**Crystals of space group I4_1/amd with a chosen minimum direct gap**

This entry searches 11 crystals of space group I4_1/amd for one with a minimum direct gap of 6.635 eV, within 0.200 eV. Each candidate is calculated in turn with HSE06@PBE in GPAW. The crystal structures were relaxed with PBE before these calculations.

The table below gives the known mean atomic mass for each candidate.

| candidate | mean atomic mass (u) |
|---|---|
| HfSe2 | 112 |
| HfS2 | 81 |
| InAlN2 | 42 |
| NaLuO2 | 57 |
| LuAlN2 | 57 |
| HfO2 | 70 |
| WPbO4 | 76 |
| ZrO2 | 41 |
| CaWO4 | 48 |
| MgZnF4 | 28 |
| TlReS4 | 86 |

The choice here is guided by earlier results for crystals of space group I4_1/amd, where a higher mean atomic mass has mostly come with a smaller minimum direct gap.

The first candidate is LuAlN2, and its minimum direct gap comes out as 2.385 eV. That is too low, so the next candidate has a lower mean atomic mass: MgZnF4, with 28 u. It gives 6.607 eV. This crystal is within the tolerance, and the search is complete.